Tuning the volume per atom of Al2Ga3InSb6 (Cm) by strain along [010] under uniaxial stress

For Al2Ga3InSb6 (Cm), the strain along [010] under uniaxial stress is adjusted until the volume per atom comes to 29.76 Å³, within 0.02 Å³. The volume per atom is calculated with PET-MAD-S 1.6 in UPET. Runs are available only at -2.4, -1.6, -0.8 and 0 %.

The first run, at 0 %, gives 30.10 Å³.
The last result was too high. The next setting was chosen on the side indicated by a known effect. That effect is that stretching a crystal usually gives it more volume. With −1.6 %, the value is 29.87 Å³.
A straight line through the last two runs reaches the target at about −2.37 %. The nearest available setting is −2.4 %. It gives 29.75 Å³.
The search finished after three runs. The last result is within the tolerance.

All runs are listed below in the order they were made.

```
strain (%)	volume per atom (Å³)
0	30.10
-1.6	29.87
-2.4	29.75
```